**Finding a target maximum zone-centre phonon frequency without LO shift among crystals that contain tin**

The aim was to find, among 12 crystals that contain tin, one whose maximum zone-centre phonon frequency without LO shift is 336 cm⁻¹ to within 9 cm⁻¹. I used PBE+D3(BJ) in GPAW and calculated one candidate at a time.

Earlier calculations give the volume per atom of all candidates, as listed below.

| candidate | structure | volume per atom (Å³) |
|---|---|---|
| HfSnSe3S | P3m1 | 24.12 |
| TaSnSe4 | P-6m2 | 22.70 |
| PtSn2S6 | P-3m1 | 20.79 |
| SnP | rock salt | 20.94 |
| SnSeS | C2/m | 24.09 |
| HfSnSe2S2 | P2/m | 23.81 |
| SnO | P4/nmm | 17.31 |
| ZrSnS4 | P-3m1 | 22.01 |
| PtSnS4 | P2/m | 19.98 |
| Pt2SnS6 | P-31m | 20.13 |
| SnO | Pmn2_1 | 18.66 |
| ReSnS4 | P-6m2 | 19.55 |

For crystals that contain tin, earlier results indicate that a larger volume per atom mostly goes with a smaller value of maximum zone-centre phonon frequency without LO shift, and I chose the candidates with this in mind.

For the first candidate, HfSnSe2S2, the maximum zone-centre phonon frequency without LO shift is 304 cm⁻¹. The result lies below the target, so the next candidate was TaSnSe4, with a smaller volume per atom of 22.70 Å³. Its result is 234 cm⁻¹. The rule of thumb failed for TaSnSe4, whose result moved away from the target. The volume per atom is not the only factor, so I went on with the search. Since the result is too low, the next candidate has a smaller volume per atom. I chose Pt2SnS6 (20.13 Å³), which gives 332 cm⁻¹. This crystal is the one I was looking for.